**Target lattice parameter a for Ge3N4 (P6_3/m): scan of share of Ge replaced by Si**

Which share of Ge replaced by Si gives Ge3N4 (P6_3/m) a lattice parameter a of 7.691 Å within 0.020 Å? Runs with PBE in the unnamed code answer this. Calculations can be run at 0, 33.3, 66.7, 83.3 and 100 % and at no other settings.

Starting at 83.3 %, the result is 7.740 Å. Too high, direction unknown from one run. Second run at 66.7 % gives 7.836 Å. The step went the wrong way. Reversing to 100 % gives 7.664 Å. The target 7.691 Å lies between the results for 83.3 % and 100 %, yet both miss the tolerance. The nearest is 100 %, at 7.664 Å. Interpolating linearly gives roughly 94 %.